### Picking one of the crystals of space group P3m1 by its minimum direct gap

We search 12 crystals of space group P3m1 for a minimum direct gap of 1.795 eV. The tolerance is 0.060 eV. Candidates are calculated one at a time with r2SCAN0 in VASP 6.6.1. The geometries come from an earlier relaxation with r2SCAN.

We already know the mean atomic mass of every candidate. It is listed below:

| candidate | mean atomic mass (u) |
|---|---|
| ZnHg3Se2S2 | 111 |
| ScIn2N3 | 53 |
| Ga5InAs6 | 76 |
| InB2PN2 | 33 |
| AlIn2N3 | 50 |
| In6Sb2AsP3 | 92 |
| MgCd2O3 | 50 |
| Ga5InN6 | 46 |
| AlGaInAs3 | 73 |
| In2BN3 | 47 |
| AlGa2As3 | 65 |
| ScAlBN3 | 21 |

The trend holds within crystals of space group P3m1. Earlier results link a higher mean atomic mass to a smaller minimum direct gap in most cases. So the mean atomic mass guides the choice.

1. The search begins with AlGaInAs3, which gives 1.924 eV.
2. The result is too high. Ga5InAs6 has a higher mean atomic mass, namely 76 u. It comes out at 1.780 eV.

This is the crystal we were looking for. Its result matches the target, 1.795 eV.